**A search through crystals of three elements for a wanted minimum direct gap**

Which of 11 crystals of three elements has a minimum direct gap of 7.914 eV, within 0.200 eV? To answer this, the minimum direct gap was calculated one candidate at a time using PW91 in FLEUR. The geometries were not relaxed as part of these calculations, but had been relaxed beforehand with PBEsol.

The table below lists the known mean atomic mass of all the candidates.

```
candidate     structure  mean atomic mass (u)
AlHO2            Pmn2_1                    15
NaLi4F5          I4/mmm                    15
GaAlAs2            P3m1                    62
Cs2TiF6           P-3m1                    48
Mg3ZnO4            R-3m                    25
CaHCl          P6_3/mmc                    26
Ga2InN3           I-4m2                    49
Mg2SeS            P-4m2                    40
Pb2SeS             R-3m                   131
ZrPtGe     half-Heusler                   120
MgPbSe2            R-3m                    97
```

For crystals of three elements, earlier results indicate that a higher mean atomic mass usually goes together with a smaller minimum direct gap. This helped in deciding which candidate to try. The search begins with Pb2SeS, for which the calculation gives 0.270 eV. The result is too low, which points to a lower mean atomic mass. The next candidate is therefore NaLi4F5, with a mean atomic mass of 15 u, and it gives 7.999 eV. That is within the tolerance, which identifies this crystal as the one being searched for.